### Screening of crystals that contain aluminium for a target minimum direct gap

Calculations with PW91 in SIESTA are made, candidate by candidate, to find which of 9 crystals that contain aluminium reaches a minimum direct gap of 1.453 eV within 0.040 eV. All structures had previously been relaxed using PBEsol. Each candidate is listed below with its known mean atomic mass.

```
candidate    structure  mean atomic mass (u)
ScAlInN3          I4mm                    38
Al2GaIn2As5         Cm                    73
AlGaS3            C2/m                    39
AlB2PN2           P3m1                    18
Al2GaAs3          Imm2                    58
Al2GaInSe6          R3                    71
Y2Sc2Al3N7          Cm                    32
LaYAl2O6        P4/mmm                    38
Al5GaSb6          P3m1                    78
```

Among crystals that contain aluminium, a higher mean atomic mass has mostly gone with a smaller minimum direct gap in earlier results. The choice of candidate is guided by this. Calculation of the first candidate, Al2GaInSe6, yields 0.371 eV. With the result too low, AlGaS3 is calculated next, as its mean atomic mass of 39 u is lower. The value obtained is 0.815 eV. A lower mean atomic mass is sought because the last value is too low. The candidate AlB2PN2 (18 u) is taken and gives 1.419 eV. This crystal is therefore the one sought, and the search ends after three runs.